For Zr3HfN4 (P-3m1), the task is to find the pressure at which the lattice parameter c comes to 21.435 Å, give or take 0.010 Å. The runs were done with PBEsol in VASP. Keep in mind that we can only run the calculations at 0, 4, 8 and 12 GPa, so the answer has to be one of those settings.

At 0 GPa, the starting point, the result is 21.714 Å. The current result is too high, and pressure usually shortens the lattice parameters. Putting those two together, the next setting to try was 4 GPa. It gave 21.614 Å. From the last two runs, a linear estimate gives about 11.2 GPa. Taking the nearest available setting, 12 GPa, the result is 21.433 Å. This result is within the tolerance, which ends the search.